The aim is to find the biaxial strain in the (001) plane at which AgRu5WMo (Amm2) has a volume per atom of 14.41 Å³, to within 0.02 Å³. Calculations use PET-MAD-S 1.6 in UPET. Runs are possible only at 0, +0.8, +1.6 and +2.4 %.

At +2.4 %, the first run gives 14.68 Å³.

So far the value is too high. We know that stretching a crystal usually gives it more volume. The search therefore moves to +0.8 % and obtains 14.41 Å³. This value is within the tolerance of the target. The search took two runs in total.